## Finding the pressure that gives LiAgSi2B2 (P-3m1) a chosen density

The task is to find the pressure that brings the density of LiAgSi2B2 (P-3m1) to 4.133 g/cm³, within 0.010 g/cm³. Each run is a PBE calculation in GPAW. Runs are available only at 0, 1.5, 3, 4.5 and 6 GPa.

The first run, at 0 GPa, gives 3.908 g/cm³. So far the value is too low. We know that pressure raises the density. The search therefore moves to 3 GPa. The result is 4.059 g/cm³.

Fitting a straight line to the last two runs gives about 4.5 GPa. So the next run is at 4.5 GPa. It gives 4.128 g/cm³. That result is close enough to the target of 4.133 g/cm³. The search stops here.

The table lists every run described above, in the order in which it was made.

```
pressure (GPa)  density (g/cm³)
0                         3.908
3                         4.059
4.5                       4.128
```